The question here is at which biaxial strain in the (0001) plane the density of PtTe (R-3m) reaches 11.918 g/cm³, within 0.020 g/cm³. We answer it with calculations using PBE+D3(BJ) in VASP. Keep in mind that runs exist for -2, -1, 0, +1 and +2 % only.

The search begins with a run at 0 %. The result is 12.004 g/cm³. Given that the value is too high and that stretching a crystal usually lowers its density, the appropriate next setting is +2 %. It yields 11.827 g/cm³. From a linear estimate based on the last two runs, the target should lie at about +1.0 %. Running at +1 %, the closest available setting, gives 11.917 g/cm³. Since this is within the tolerance, the search is complete.